Which of the 15 crystals that contain cadmium has a band gap of 1.100 eV, give or take 0.050 eV? I checked one candidate at a time with PBEsol calculations in VASP.

From calculations done before, the mean nearest-neighbour distance of each candidate is as follows:

```
candidate         structure  mean nearest-neighbour distance (Å)
LiCdAgSiSe4             I-4                               2.4029
YCdPb          half-Heusler                               3.0058
Na2CdSnTe4            I-42m                               2.9582
MgCd4HgSe4S2             Cm                               2.5544
CdAg2SnSe2S2           Aem2                               2.4845
Mg2ZnCdO4              Amm2                               1.9856
Mg4Cd4Te5Se3             Pm                               2.6756
MgCd                   Amm2                               3.0233
ZnCd3SeS3               R3m                               2.4242
ZnBe2CdTe2Se2            Cm                               2.3715
Zn3CdHgSe5             Imm2                               2.4898
Cd4Te2SeS              Amm2                               2.6391
CdPbTeSe               Amm2                               2.8294
In2CdSnAs3P              Cm                               2.5747
Cd2ReC2                Imm2                               2.1434
```

Earlier results for crystals that contain cadmium show that those with a larger mean nearest-neighbour distance mostly have a smaller band gap, so I used that to guide the choice.

I started with ZnCd3SeS3, which gave 1.002 eV. To bring the value up, I chose ZnBe2CdTe2Se2, with a smaller mean nearest-neighbour distance of 2.3715 Å, and it gave 1.318 eV. Too high, so I picked LiCdAgSiSe4, whose mean nearest-neighbour distance of 2.4029 Å is larger. Its result was 1.070 eV. Since this is within the tolerance, this crystal is the answer, found after three runs.